Which of 13 crystals of space group Cmmm has a volume per atom of 9.2 Å³, within 0.3 Å³? The volume per atom is calculated for one candidate at a time, with WC in GPAW. The following table lists the candidates with their mean atomic mass, known beforehand.

```
candidate  mean atomic mass (u)
TaAlO4                    45.32
TiNb                      70.39
HfSnO4                    60.20
HfSiO4                    45.10
Ta2O5                     63.13
SnSiO4                    35.13
NbW                      138.37
ScSbO4                    38.45
ZrSiO4                    30.55
ScAsO4                    30.65
TiSiO4                    23.32
TiMo                      71.91
WMoSi2Ge2                 80.20
```

For crystals of space group Cmmm, earlier results link the mean atomic mass and the volume per atom. A higher mean atomic mass mostly means a larger volume per atom. The choice of candidates follows this rule.

TiNb is the first candidate. It gives 16.9 Å³. This is too high, so the next candidate has a lower mean atomic mass: TiSiO4, with 23.32 u. It gives 9.2 Å³. The result is close enough to the target of 9.2 Å³. This crystal is the answer, found after two runs.